One candidate at a time, PBE runs in the unnamed code look for a crystal among 12 crystals of two elements with a density of 3.09 g/cm³, within 0.50 g/cm³.

Known mean atomic mass of the candidates:

| candidate | structure | mean atomic mass (u) |
|---|---|---|
| Cs4N3 | Pm-3m | 81.95 |
| Na3Sc | Cu3Au type | 28.48 |
| B2Br | P6_222 | 33.84 |
| W2S | R3m | 133.25 |
| TiH6 | P6/mmm | 7.70 |
| IrAs | Pmma | 133.57 |
| W2Si | P6/mmm | 131.92 |
| HfB2 | P4_2/nmc | 66.70 |
| Hf3H | P4/mmm | 134.12 |
| Mo3Te | Cu3Au type | 103.86 |
| BiTe | P6_3/mmc | 168.29 |
| Ta4Ge | I4/m | 159.29 |

Among crystals of two elements, those whose mean atomic mass is higher have mostly shown a higher density in earlier results. The search uses this as a guide.

Starting with Hf3H, the calculated density is 12.74 g/cm³.

This is too high. The next candidate should have a lower mean atomic mass. B2Br, at 33.84 u, gives 3.41 g/cm³.

That matches the target of 3.09 g/cm³, so this is the crystal sought, found after two runs.